We ask at which strain along [100] under uniaxial stress the uniaxial stress of TaWMo (Fmm2) reaches −9.1 GPa, within 0.9 GPa, and answer with PET-OMat-S calculations in UPET. We restrict the search to -3, -1.5, +1.5 and +3 %, since these are the only settings at which a run is possible.

Our first setting is +3 %. It gives 8.1 GPa. So far the result is too high. We know that more stretching needs more tensile stress. This points us to −1.5 %, and the run there gives −4.5 GPa. The last two runs, joined by a straight line, put the target at about −3.1 %. We take −3 % as the nearest setting and find −9.4 GPa. This result meets the target within the tolerance, and the search ends.